### Strain along [100] under uniaxial stress as a means of fixing the minimum direct gap of Sr2ScNbO6 (I4/m)

The question is at which strain along [100] under uniaxial stress the minimum direct gap of Sr2ScNbO6 (I4/m) comes to 3.004 eV to within 0.007 eV. It is answered by calculations with WC in SIESTA 5.4.2. No setting other than -1.5, 0, +1.5 and +3 % can be used in the runs.

Run 1, at +3 %, gives 2.858 eV. Since the result at the extreme setting was already too low, the search continues on the one remaining side with +1.5 %, which gives 2.936 eV. On a linear estimate the target lies at about +0.2 %. Of the settings available, 0 % is nearest. It gives 2.986 eV. Not far enough yet. The next setting, -1.5 %, lies further in the same direction and returns 3.006 eV. This meets the target of 3.004 eV within the tolerance, and the search stops here. By interpolation between the runs, the setting for exactly 3.004 eV is about -1.35 %.